Searching crystals of space group P-6m2 that contain oxygen for a given density

The question is which of 9 crystals of space group P-6m2 that contain oxygen has a density of 4.819 g/cm³, within 0.070 g/cm³. I calculated the density with PET-MAD-S 1.6 in UPET, one candidate at a time. Known mean atomic mass for all candidates:

```
candidate  mean atomic mass (u)
Li2TaAgO4                  45.8
MgZnO2                     30.4
LaCuSO                     62.6
Li2NbAgO4                  34.8
Li2VAgO4                   29.6
Li2AgSbO4                  38.4
Lu2ScGaO6                  56.1
KCdCO3F                    32.9
MgGa2SiO6                  28.8
```

Earlier results for crystals of space group P-6m2 that contain oxygen show that a higher mean atomic mass mostly goes with a higher density, so that's a useful guide for picking the next candidate.

Starting with Li2NbAgO4, the calculated density is 4.447 g/cm³. Since the result is below the target, I picked a crystal with a higher mean atomic mass, Li2AgSbO4 with 38.4 u, and got 4.851 g/cm³. It's within the tolerance, so this is the one. Total: two runs.